Goal: find the share of Si replaced by Ge at which Si3SnO8 (P2/m) has a lattice parameter c of 8.928 Å, give or take 0.010 Å. Method: rigid-ion Morse in LAMMPS. The runs are limited to the following settings: 0, 33.3, 66.7 and 100 %.

Starting at 33.3 % gives 8.834 Å. That's too low, and one run doesn't show which way to go, so the next is at 100 %. It gives 9.023 Å. The last two runs, joined by a straight line, hit the target at roughly 66 %. 66.7 % is the nearest setting I can use, and it gives 8.934 Å. That is within the tolerance, so the search stops here.